Which biaxial strain in the (001) plane gives TiTaAl6 (P4/mmm) a density of 5.12 g/cm³, to within 0.01 g/cm³? Calculations with PET-MAD-S 1.6 in UPET 0.3.1 are used to find out. Consider only -1, -0.5, 0, +0.5 and +1 %, since runs at any other setting are not possible here.

A first calculation at 0 % gives 5.19 g/cm³. With the value too high, the next setting is chosen on the side indicated by the fact that stretching a crystal usually lowers its density. This is +0.5 %, and the result is 5.15 g/cm³. From the last two runs, a linear estimate gives +0.88 %. The run at the nearest setting, +1 %, yields 5.11 g/cm³. This meets the target of 5.12 g/cm³ within the tolerance. The search ends after three runs.

The complete sequence of runs is summarized below.

| strain (%) | density (g/cm³) |
|---|---|
| 0 | 5.19 |
| 0.5 | 5.15 |
| 1 | 5.11 |